### Picking a crystal from the crystals of four elements by its elastic constant C11

I want to find which of 12 crystals of four elements has an elastic constant C11 of 189 GPa, within 10 GPa. I calculate the elastic constant C11 for one candidate at a time with MACE-MPA-0 in MACE 0.3.16. Earlier calculations give the following volumes per atom for the candidates:

<table>
<tr><th>candidate</th><th>structure</th><th>volume per atom (Å³)</th></tr>
<tr><td>La3Ti2AlO9</td><td>P4/mmm</td><td>12.0</td></tr>
<tr><td>AlIn2SbAs2</td><td>I-4m2</td><td>29.3</td></tr>
<tr><td>TiCo2PdSi8</td><td>P4/mmm</td><td>14.5</td></tr>
<tr><td>CaZn2Cd3O6</td><td>P3m1</td><td>15.6</td></tr>
<tr><td>ZrNbPb2O6</td><td>P4/m</td><td>14.2</td></tr>
<tr><td>Nb2W3C2N3</td><td>P-6m2</td><td>10.4</td></tr>
<tr><td>V2SiS2N2</td><td>P-6m2</td><td>11.7</td></tr>
<tr><td>KNbSO2</td><td>P4mm</td><td>19.5</td></tr>
<tr><td>KNa2PS4</td><td>I-42m</td><td>25.7</td></tr>
<tr><td>Ba2ZrTiO6</td><td>P4/mmm</td><td>14.2</td></tr>
<tr><td>ZrHfTi2N4</td><td>P4mm</td><td>10.9</td></tr>
<tr><td>HfTa3C2O2</td><td>P3m1</td><td>11.6</td></tr>
</table>

From what I have seen before for crystals of four elements, the elastic constant C11 tends to fall as the volume per atom rises. I pick candidates on that basis.

First run: AlIn2SbAs2, with an elastic constant C11 of 87 GPa. Too low. I moved to KNa2PS4, whose volume per atom is smaller (25.7 Å³), and got 46 GPa. I expected KNa2PS4 to come closer, but it moved away. The volume per atom does not tell the whole story. To bring the value up I chose KNbSO2, whose volume per atom of 19.5 Å³ is smaller. Its result is 126 GPa. By a straight line through the last two points, the target lies at a volume per atom of about 14.6 Å³. Of the candidates left, TiCo2PdSi8 is closest with 14.5 Å³. It gives 189 GPa. This is within tolerance, so the search ends here after four runs.